To determine at which strain along [001] under uniaxial stress the mean nearest-neighbour distance of InH2F (P4/mmm) comes to 1.948 Å (within 0.001 Å), we performed a series of r2SCAN calculations with GPAW 26.7.0. Runs can be carried out only at -1.5, -0.75, 0, +0.75 and +1.5 %, with no intermediate settings.

The first run, at 0 %, gives 1.942 Å. So far the value is too low. It is known that stretching a crystal usually moves its atoms apart, and the search therefore continues with +0.75 %, for which we obtain 1.945 Å. The linear estimate based on the last two runs is about +1.50 %, and the closest setting that can be used, +1.5 %, gives 1.948 Å. With this result inside the tolerance, the search stops, having taken three runs in total.